### Finding the biaxial strain in the (001) plane that gives Fe3Co2Pt (P4/mmm) a chosen mean nearest-neighbour distance

At which biaxial strain in the (001) plane does the mean nearest-neighbour distance of Fe3Co2Pt (P4/mmm) reach 2.495 Å, to within 0.001 Å? Calculations with PBEsol in VASP are used to find out. Only the settings -2.25, -1.5, -0.75 and 0 % are available for calculation.

Starting at 0 %, we obtain 2.482 Å. With the first run already at an end of the range and its value too low, there was just one direction left to go. Moving that way to -1.5 % gave 2.488 Å. Moving in the same direction, since the last step did not go far enough, we try -2.25 % and obtain 2.495 Å. This is within the tolerance of the target, and the search is complete.

The table below lists every run described above, in the order in which it was carried out.

\begin{tabular}{lr}
\hline
strain (\%) & mean nearest-neighbour distance (Å) \\
\hline
0 & 2.482 \\
-1.5 & 2.488 \\
-2.25 & 2.495 \\
\hline
\end{tabular}